The task: find, among 14 crystals that contain molybdenum, a crystal whose volume per atom is 16.784 Å³ within 0.300 Å³. We run PBE+D3(BJ) in GPAW 26.7.0, one candidate at a time.

We already have the mean atomic mass of each candidate, shown below.

| candidate | structure | mean atomic mass (u) |
|---|---|---|
| MoSeS | Cm | 68.99 |
| WMoTe2SeS | Pmn2_1 | 107.67 |
| ReMoS4 | Pmma | 68.40 |
| ReW2MoS8 | P-6m2 | 75.53 |
| VMo3Se3S5 | P3m1 | 61.33 |
| TaMoTe2S2 | P-6m2 | 99.37 |
| Mo4Te7Se | Pm | 113.00 |
| VMoSe4 | P2_1/m | 77.13 |
| Ta2NbMoS8 | P-6m2 | 67.27 |
| PtReMo2S8 | P3m1 | 69.14 |
| WMoTeSe2S | Pm | 99.57 |
| V2WMoS8 | P3m1 | 53.18 |
| VMo3Se8 | Pmm2 | 80.88 |
| W3MoTe7Se | Pm | 134.97 |

In earlier results for crystals that contain molybdenum, the volume per atom was mostly larger where the mean atomic mass was higher. This tells us which candidate to try next. For VMoSe4, the first candidate, the volume per atom is 19.774 Å³. Too high. We move to a lower mean atomic mass and take V2WMoS8, with 53.18 u, which gives 16.937 Å³. That matches the target 16.784 Å³ within the tolerance, so this is the crystal we wanted.